Calculations with r2SCAN+D3(BJ)-ATM in the unnamed plane-wave code are performed on one candidate at a time to find which of 11 crystals that contain gallium has an effective hole mass of 1.31 mₑ, within 0.02 mₑ. For each candidate, the band gap obtained in earlier calculations is given in the table below.

\begin{tabular}{lrr}
\hline
candidate & structure & band gap (eV) \\
\hline
GaIn5N6 & P31m & 0.317 \\
Al2GaIn2As5 & R3m & 0.680 \\
Ga3InTeSe3 & P3m1 & 0.817 \\
GaAlP2 & P3m1 & 1.826 \\
Al2GaIn2N5 & R3m & 1.104 \\
AlGaAu2O4 & R-3m & 0.553 \\
GaIn4P5 & R3m & 0.917 \\
GaAlSb2 & P3m1 & 0.560 \\
Al2Ga4As3P3 & P1 & 1.713 \\
GaInS3 & R32 & 0.981 \\
LaGaO3 & R-3c & 4.517 \\
\hline
\end{tabular}

The choice of candidates was guided by earlier results for crystals that contain gallium, according to which those with a larger band gap mostly show a larger effective hole mass.

The search is begun with Ga3InTeSe3, giving 0.27 mₑ. The result lies below the target. Accordingly, GaAlP2, whose band gap of 1.826 eV is larger, is calculated next and gives 0.35 mₑ. The value is too low, and LaGaO3, having a larger band gap of 4.517 eV, is therefore examined. It gives 1.30 mₑ. The target of 1.31 mₑ is reached within the tolerance, and the search was completed after three runs with this crystal.